This record addresses the following question: which of 10 crystals that contain calcium has a maximum zone-centre phonon frequency without LO shift of 335.63 cm⁻¹, within 20.00 cm⁻¹? The maximum zone-centre phonon frequency without LO shift is calculated for one candidate at a time with PET-OMAD-S in UPET. Earlier calculations give the following values of mean nearest-neighbour distance for the candidates.

```
candidate          structure  mean nearest-neighbour distance (Å)
NaCaP                  P-62m                               2.8831
SrCaSn2O6             P4/mmm                               2.1851
Ca2TiGeAs4               I-4                               2.5600
CaMg14Ta               P-6m2                               3.0551
CaHfAu2Sn4            P4/mmm                               3.0602
CaGeBN                P4/nmm                               1.8538
BaCaAu2Si2              Pmm2                               2.7212
Ca3CdO4                 Cmmm                               2.3584
CsCaF3      cubic perovskite                               2.4312
CaMgZn4As4              P2/m                               2.5655
```

Among crystals that contain calcium, a larger mean nearest-neighbour distance has mostly gone with a lower maximum zone-centre phonon frequency without LO shift in earlier results, and the search uses this as a guide. For CaMg14Ta, the first crystal calculated, the maximum zone-centre phonon frequency without LO shift is 277.66 cm⁻¹. This result is too low. A crystal with a smaller mean nearest-neighbour distance is therefore next. This is NaCaP, with a mean nearest-neighbour distance of 2.8831 Å. It gives 290.03 cm⁻¹. The straight line through the two most recent results reaches the target at a mean nearest-neighbour distance of about 2.2490 Å. SrCaSn2O6, whose mean nearest-neighbour distance of 2.1851 Å is nearest, yields 802.49 cm⁻¹. A straight line through the last two results puts the target at a mean nearest-neighbour distance of about 2.8210 Å. Of the remaining candidates, BaCaAu2Si2 comes nearest (2.7212 Å) and gives 349.18 cm⁻¹. The search therefore ends with this crystal, having required four runs in total.